At what biaxial strain in its plane does the electron affinity of Sb2S3 (single layer) reach 5.024 eV, to within 0.020 eV? In this example we answer that question with SCAN calculations in GPAW. We are limited to a fixed set of settings here, namely -1, -0.5, 0, +0.5 and +1 %, so no other values can be chosen.

At 0 %, the first run comes out at 5.106 eV. This is above the target. To see which way to move, we need a second run, so we try +0.5 % and get 5.188 eV. If we draw a straight line through the last two results, it meets the target at roughly −0.50 %. We therefore run at −0.5 %, the closest available setting, and get 5.019 eV. That falls within the tolerance, and the search is complete.